Using r2SCAN in the unnamed code, we search for the thickness of a film with (11-20) faces at which the band gap of Al2CS (R3m) comes to 2.30 eV, allowing a deviation of 0.06 eV. The calculations cover only the settings 3.5, 6.9, 10.4 and 13.8 Å.

We begin at 13.8 Å and obtain 1.15 eV. An extreme setting starts the search, and its result falls short of the target. This leaves candidates on one side only. Among them, 10.4 Å comes next and gives 1.23 eV. Still short of the target after a step in the right direction, we go on to 6.9 Å and obtain 1.43 eV. The last change points the right way without reaching the target, so we push on to 3.5 Å. There we find 2.29 eV. This lies within the tolerance, and the search ends after four runs.